This search goes through 12 crystals of space group R-3m to find one with a density of 3.643 g/cm³, within 0.400 g/cm³. Candidates are calculated one by one with optB88-vdW, using VASP.

We already know the mean atomic mass of each candidate. These values are listed here.

\begin{tabular}{lr}
\hline
candidate & mean atomic mass (u) \\
\hline
Ag5Pt3 & 140.57 \\
Si3Ge2 & 45.90 \\
TaNbC2 & 74.47 \\
Ge2SeS & 64.07 \\
Bi2Se3 & 130.97 \\
Au5Pt3 & 196.26 \\
Cu5Pt3 & 112.87 \\
AlSiSe & 44.68 \\
BTe & 69.20 \\
Sb2TeSe2 & 105.81 \\
Li3Ga2 & 32.05 \\
Hf2CN & 95.75 \\
\hline
\end{tabular}

To decide which candidate to try, we use what is known about crystals of space group R-3m. Earlier results show that those with a higher mean atomic mass mostly have a higher density.

The first calculation is for Hf2CN and gives 13.127 g/cm³. This is too high, so the next candidate should have a lower mean atomic mass. We take Li3Ga2, whose mean atomic mass is 32.05 u. It gives 3.508 g/cm³. This matches the target of 3.643 g/cm³ within the tolerance, so this crystal is the one we are looking for.